### Searching among crystals that contain niobium for a set value of formation energy

The goal is to find, among 12 crystals that contain niobium, a crystal with a formation energy of −0.5299 eV/atom. A deviation of 0.1000 eV/atom is accepted. The formation energy of each candidate is computed separately with MACE-MPA-0 in MACE 0.3.16. Earlier calculations give the mean nearest-neighbour distance for every candidate. The following table lists them.

```
candidate   structure  mean nearest-neighbour distance (Å)
Ti2NbSiC4        P3m1                               2.0059
ZrTaNb2W2        Pmma                               2.8328
NbCo        CsCl type                               2.6687
ZrHf2NbO8        Pmm2                               2.0575
YNbO4            Cmmm                               2.0503
Ta3NbAs6P2         Cm                               2.5876
Ta2NbSi6         C222                               2.5885
HfTaNbC3         P3m1                               2.2523
Nb2CoCu        P4/mmm                               2.6938
HfTa2NbN4       P-6m2                               2.2153
Ta3Nb5N8        P-6m2                               2.2226
Hf3NbO8          Pmm2                               2.0382
```

The choice of candidates follows a trend seen in earlier results for crystals that contain niobium. In these, a larger mean nearest-neighbour distance usually comes with a higher formation energy.

The first candidate is ZrHf2NbO8. Its formation energy comes out as −3.3437 eV/atom. The value is below the target. The next candidate needs a larger mean nearest-neighbour distance. Nb2CoCu has 2.6938 Å and gives 0.0032 eV/atom. A straight line through the last two results puts the target at a mean nearest-neighbour distance of about 2.5924 Å. Of the crystals left, Ta2NbSi6 comes nearest with 2.5885 Å, and it gives −0.5112 eV/atom. The tolerance is met by this crystal. The search took three runs in total.